**Which of the crystals of three elements reaches the target maximum zone-centre phonon frequency without LO shift**

Which of 14 crystals of three elements reaches a maximum zone-centre phonon frequency without LO shift of 317.36 cm⁻¹ within 20.00 cm⁻¹? We answer this by calculating each candidate in turn with HISS in the unnamed code. From earlier calculations, the volume per atom of each candidate is known:

| candidate | volume per atom (Å³) |
|---|---|
| Bi2SeO2 (I4/mmm) | 18.2 |
| BaSr3O4 (Pm-3m) | 18.1 |
| YGaO3 (R-3c) | 10.8 |
| Mg2Sc6O (Fm-3m) | 21.0 |
| Y3Zn2Au (P4/mmm) | 23.1 |
| Be4CdTe5 (I-4m2) | 24.5 |
| Y3GaO (Pm-3m) | 20.5 |
| PdSnBr6 (R-3) | 29.0 |
| Y3Zn2Cu (P4/mmm) | 22.6 |
| Pd4SiGe (P4/mmm) | 15.7 |
| Nb2PtSi2 (Immm) | 15.0 |
| Sr2SiO4 (I4/mmm) | 11.8 |
| HfCdN2 (P3m1) | 13.5 |
| Mg2Sc6C (Fm-3m) | 21.9 |

Earlier work on crystals of three elements shows the maximum zone-centre phonon frequency without LO shift mostly falling as the volume per atom rises, so candidates with a larger volume per atom are expected to have a lower maximum zone-centre phonon frequency without LO shift. For PdSnBr6, the first candidate, we obtain a maximum zone-centre phonon frequency without LO shift of 199.92 cm⁻¹. The value falls short, so we move to Y3Zn2Au, with a smaller volume per atom of 23.1 Å³. It returns 159.97 cm⁻¹. The result for Y3Zn2Au moves away from the target, against the rule of thumb, so the volume per atom is not all that counts. The search goes on. Since the value lies below the target, we choose a smaller volume per atom and calculate Bi2SeO2 (18.2 Å³), which gives 450.07 cm⁻¹. A linear estimate from the last two results suggests a volume per atom of about 20.4 Å³. Among those left, Y3GaO is closest with 20.5 Å³. Its result is 437.13 cm⁻¹. Too high. The next candidate, Y3Zn2Cu, has a larger volume per atom (22.6 Å³) and yields 159.79 cm⁻¹. A linear estimate from the last two results suggests a volume per atom of about 21.4 Å³. Among those left, Mg2Sc6O is nearest, at 21.0 Å³. Its result is 334.31 cm⁻¹. The search therefore ends with this crystal after six runs.